Adjusting the in-plane stress of TiH2 (I4/mmm) by biaxial strain in the (110) plane

We want to find the biaxial strain in the (110) plane at which the in-plane stress of TiH2 (I4/mmm) comes to −0.5 GPa, to within 0.1 GPa, and use PBEsol calculations in VASP 6.6.1 for this purpose. The calculations can only be run at the following settings: -1, -0.5, +0.5 and +1 %.

The search begins at −1 %, where the value is −1.1 GPa. As more stretching needs more tensile stress, and the present value is too low, the search moves towards −0.5 %. With this setting we obtain −0.5 GPa. With this value inside the tolerance, the search is complete after two runs.